At which biaxial strain in the (010) plane does the density of NbW2MoSe8 (Pmm2) come to 7.807 g/cm³, within a tolerance of 0.020 g/cm³? To answer this, a series of r2SCAN+D3(BJ) calculations was run in VASP 6.6.1. Calculations are available only at -1.5, -0.75, 0, +0.75 and +1.5 %, so the answer can be given only in terms of these settings.

The first setting tried is +1.5 %, which gives 7.711 g/cm³. The present value is too low. Given that stretching a crystal usually lowers its density, the appropriate step is towards +0.75 %, and the run at that setting returned 7.802 g/cm³. Since this agrees with the target of 7.807 g/cm³ within the tolerance, no further runs are needed.